# The thickness of a film with (110) faces needed for a given minimum direct gap of HgS (zinc blende)

This section finds the thickness of a film with (110) faces at which the minimum direct gap of HgS (zinc blende) comes to 0.62 eV, within 0.06 eV, using calculations with PBEsol+D3(BJ) in SIESTA. Calculations are available only at 4.2, 8.3, 12.5 and 16.7 Å.

A first run at 8.3 Å yields 0.98 eV. This is above the target. One run does not show which way to go, so a second run is made at 4.2 Å. It gives 1.57 eV. The last step went the wrong way, so the next run is at 12.5 Å, on the other side. It gives 0.65 eV. The search ends at 12.5 Å, where the value of 0.65 eV meets the target, after three runs.